Target: a formation energy of -0.9774 eV/atom, within 0.0900 eV/atom. Candidates: 13 crystals of space group I4/mmm. Method: LDA in Quantum ESPRESSO, one calculation at a time. Each candidate has a known mean nearest-neighbour distance from earlier work. The values are these:

```
candidate      mean nearest-neighbour distance (Å)
Al2SeO2                                     2.1020
Li2GeN2                                     1.8176
Ba4Hf2TiPbO12                               2.1812
NaZn2Al2                                    2.6626
CaRh2Ge2                                    2.5586
ZrHf2C3                                     2.2876
Li2SiN2                                     1.7627
Li2CN2                                      1.5423
CaRh2P2                                     2.4295
CaNi2P2                                     2.3736
InNi3                                       2.5432
WGe2                                        2.6564
KZn2Al2                                     2.7151
```

In crystals of space group I4/mmm, the formation energy is mostly higher where the mean nearest-neighbour distance is larger. Earlier results show this, and we use it to choose.

1. Start with KZn2Al2. Result: 0.0981 eV/atom.
2. Since the result is too high, the next candidate has a smaller mean nearest-neighbour distance. This is ZrHf2C3, with 2.2876 Å. Its result: -0.9937 eV/atom.

The result is within the tolerance. The search ends with this crystal.